# Biaxial strain in the (11-20) plane as a control on the density of GeSnSe2 (R-3m)

For GeSnSe2 (R-3m), we search for the biaxial strain in the (11-20) plane that yields a density of 5.5 g/cm³ within 0.1 g/cm³, running PBE calculations in GPAW. Runs are available at -3, -1.5, 0, +1.5 and +3 % and at no other settings.

We begin at 0 % and obtain 5.8 g/cm³.

The search now has a value that is too high. Because stretching a crystal usually lowers its density, it turns to +3 %, and this run produces 5.5 g/cm³. The value now falls within the tolerance, which ends the search after two runs.